Goal: find the share of Hf replaced by Zr at which Hf3Se2S4 (C2/m) has a lattice parameter a of 13.356 Å within 0.002 Å, using PET-OMat-S+D3(BJ) calculations in UPET. Runs are possible only at 0, 33.3, 66.7 and 100 %.

With 66.7 % as the starting point, the value is 13.325 Å. That is too low, and one run does not show which way to go, so a second run follows at 33.3 %. It gives 13.340 Å. Not yet far enough. At 0 %, further along, the value is 13.356 Å. The target of 13.356 Å is met within the tolerance, and the search is complete after three runs.